At which pressure does the density of GaAlN2 (R-3m) come to 5.80 g/cm³, within 0.01 g/cm³? This was determined from PBE calculations in CP2K. Within this study, runs can be made at 0, 3, 6 and 12 GPa and at no other setting.

Our initial setting of 0 GPa gives 5.67 g/cm³.

At this stage the result was too low. It is known that pressure raises the density, so 3 GPa was chosen next, giving 5.74 g/cm³.

A straight line through the last two runs reaches the target at about 5.6 GPa. The nearest available setting, 6 GPa, gives 5.81 g/cm³.

The result agrees with the target of 5.80 g/cm³ within the tolerance, so the search stopped here.